**Target volume per atom of SnPb4Te3S2 (C2/m) reached through the biaxial strain in the (001) plane**

Calculations with PBEsol in VASP 6.6.1 are used to find the biaxial strain in the (001) plane at which SnPb4Te3S2 (C2/m) has a volume per atom of 29.96 Å³, to within 0.04 Å³. Calculations are available for -1, -0.5, 0, +0.5 and +1 % only.

The first calculation, at 0 %, results in 29.87 Å³. It is known that stretching a crystal usually gives it more volume. As the current value is too low, +1 % is run next and gives 30.28 Å³. Between 0 % and +1 % the target must be crossed, so +0.5 % is calculated next and gives 30.08 Å³. The search ends without a match. Between the adjacent settings 0 % and +0.5 % the target of 29.96 Å³ is crossed, but both results are outside the tolerance. The nearest is 0 % with 29.87 Å³, and interpolation suggests about +0.21 %.